To find which of 17 crystals of space group Fmm2 that contain selenium reaches a transverse speed of sound of 1.52 km/s within 0.03 km/s, calculations with PBEsol in the unnamed code are made candidate by candidate. Values of the volume per atom for all candidates are available from earlier calculations and appear below.

```
candidate	volume per atom (Å³)
CdAg2GeSe2S2	23.9
Zn2AlAgSe2S2	21.5
MgCu2SiSe2S2	19.8
CdCu2SiSe2S2	20.2
MgAg2GeSe2S2	23.5
Ga2Ag2TeSe3	25.6
Ag2HgGeSe2S2	24.1
TiZnCu2Se2S2	19.8
ZnCu2SnSe2S2	21.0
CdCu2SnSe2S2	22.3
ZnAg2GeSe2S2	22.5
ZnCu2PbSe2S2	21.7
In2Ag2Te3Se	31.5
In2Ag2TeSe3	28.6
Cu2HgSiSe2S2	20.4
GaCd2AgSe2S2	24.4
Ga2Tl2Te3Se	28.6
```

Among crystals of space group Fmm2 that contain selenium, a larger volume per atom has mostly gone with a lower transverse speed of sound in earlier results, and this guides the search.

The search starts with ZnAg2GeSe2S2, which gives 1.91 km/s. Since the result is too high, the next candidate has a larger volume per atom. This is Ga2Ag2TeSe3, at 25.6 Å³, and it gives 1.73 km/s. Too high a result calls for a larger volume per atom, and In2Ag2TeSe3, with 28.6 Å³, gives 1.54 km/s. Since this is within the tolerance of the target value, this crystal is the one that was looked for, found after three runs.